Aim of these runs: find the thickness of a hydrogen-capped film with (110) faces at which the electron affinity of SiGe (zinc blende) comes to 3.16 eV within 0.04 eV. Method: HSE06@PBE, program: GPAW. Before these calculations I had relaxed all crystal structures with PBE. The settings available to me are 4, 9.9, 15.9 and 21.8 Å, and no others.

Run 1, at 21.8 Å, gives 3.41 eV.

With the first run at an end of the range and its value too high, only settings on one side remain. I tried 15.9 Å and got 3.29 eV.

Still short of the target in the same direction, so next is 4 Å. Result: 2.55 eV.

The target lies between the results at 4 Å and 15.9 Å, so I run 9.9 Å next, between the two. Result: 3.15 eV.

That is within the tolerance, so I stop here after four runs.